**Pressure needed for a target lattice parameter a in PtSi (Pnma)**

Target: a lattice parameter a of 5.648 Å for PtSi (Pnma), within 0.007 Å. Setting varied: pressure. Method: PET-MAD-S 1.6 in UPET. The data set covers 0, 3, 6 and 12 GPa and no other settings.

The search begins at 0 GPa, with a result of 5.721 Å. The last value was too high. It is known that pressure usually shortens the lattice parameters. The next run therefore uses 3 GPa, and the result is 5.683 Å. Drawing a straight line through the last two results puts the target near 5.8 GPa. The closest setting we can use is 6 GPa. The result is 5.647 Å. This is close enough to 5.648 Å. The search is complete.